In this example we search for a value of the biaxial strain in the (0001) plane. At that value, the mean nearest-neighbour distance of SiGe3Sn2 (P3m1) should be 2.527 Å, give or take 0.001 Å. We use GFN1-xTB in tblite for every run. Only the following settings can be chosen for a run: -1.5, -0.75, 0, +0.75 and +1.5 %.

At 0 %, the first calculation yields 2.533 Å. The current value is too high. Here the physics helps, since stretching a crystal usually moves its atoms apart. The next setting is therefore -0.75 %. It gives 2.527 Å. That is what we wanted. The target of 2.527 Å is reached within the tolerance, and the search ends after two runs.